I searched for the pressure at which the calculated change in volume per atom of BaF2 (fluorite) equals -7.1 % within 0.5 %. All runs used PBE+D3(BJ) in GPAW. Only a fixed set of settings could be run, namely 2, 4, 6 and 8 GPa.

My first calculation was made at 4 GPa and gave -6.0 %. Too high a value and no indication of direction led to a second run, at 2 GPa, which yielded -3.3 %. Reversing direction, I calculated at 6 GPa and obtained -8.3 %. This search found no suitable setting. For the neighbouring settings 4 GPa and 6 GPa, the results lie on either side of -7.1 %, each outside the tolerance. I take 4 GPa, at -6.0 %, as the closest, and linear interpolation suggests about 5.0 GPa.